Candidates for a given minimum direct gap from crystals that contain selenium

The goal is to find, among 9 crystals that contain selenium, a crystal with a minimum direct gap of 0.438 eV. A deviation of 0.070 eV is accepted. The minimum direct gap of each candidate is computed separately with HSEsol in VASP 6.6.1. All calculations start from structures that r2SCAN had already relaxed.

The following table gives the mean atomic mass of all candidates. These values were available before the search.

| candidate | mean atomic mass (u) |
|---|---|
| HgCdSe2 (R3m) | 118 |
| Cd2Hg3Se2S3 (R3m) | 108 |
| LaNbSe4 (C2/c) | 91 |
| Cd3Te2Se (Imm2) | 112 |
| BiSbSe3 (R3m) | 114 |
| Cd4Hg2SeS5 (P3m1) | 91 |
| Mg3Te2Se (Imm2) | 68 |
| ZnAlAsSe (R3m) | 62 |
| Ga2TeSe2 (P1) | 85 |

Among crystals that contain selenium, a higher mean atomic mass mostly goes with a smaller minimum direct gap. The search uses this rule to choose the next candidate.

We start with Cd3Te2Se. The calculation gives 1.222 eV. The target is lower than this result. A candidate with a higher mean atomic mass is therefore chosen. HgCdSe2, at 118 u, gives 0.409 eV. This crystal meets the requirement. The search ends after two runs.